The task is to pick out, from 8 crystals of space group P4/mmm, one with a maximum zone-centre phonon frequency without LO shift of 796.93 cm⁻¹ within 20.00 cm⁻¹. The candidates are calculated singly with LDA in VASP.

Earlier calculations already give the mean nearest-neighbour distance of each candidate, listed below.

<table>
<tr><th>candidate</th><th>mean nearest-neighbour distance (Å)</th></tr>
<tr><td>CsPbHBr2</td><td>2.80</td></tr>
<tr><td>Ca2ZrSnO6</td><td>2.17</td></tr>
<tr><td>CuRu</td><td>2.51</td></tr>
<tr><td>NiCu</td><td>2.44</td></tr>
<tr><td>Ba2CuHgO4</td><td>2.12</td></tr>
<tr><td>YInN2</td><td>2.37</td></tr>
<tr><td>Al2CuRu</td><td>2.54</td></tr>
<tr><td>TiZn6W</td><td>2.67</td></tr>
</table>

For crystals of space group P4/mmm, past results suggest that a lower maximum zone-centre phonon frequency without LO shift usually comes with a larger mean nearest-neighbour distance. We pick candidates with that in mind.

1. Starting with Al2CuRu, we get a maximum zone-centre phonon frequency without LO shift of 420.49 cm⁻¹.
2. To bring the value up to the target, we chose a crystal with a smaller mean nearest-neighbour distance, namely Ca2ZrSnO6 at 2.17 Å. The result is 873.10 cm⁻¹.
3. To bring the value down to the target, we chose a crystal with a larger mean nearest-neighbour distance, namely YInN2 at 2.37 Å. The result is 476.31 cm⁻¹.

We are stopping the search at this point. Based on what we have computed and on the rule we followed, the wanted mean nearest-neighbour distance lies somewhere between 2.17 Å and 2.37 Å. None of the candidates still untried sits in that interval. For the record, Ca2ZrSnO6's value of 873.10 cm⁻¹ was the closest we got.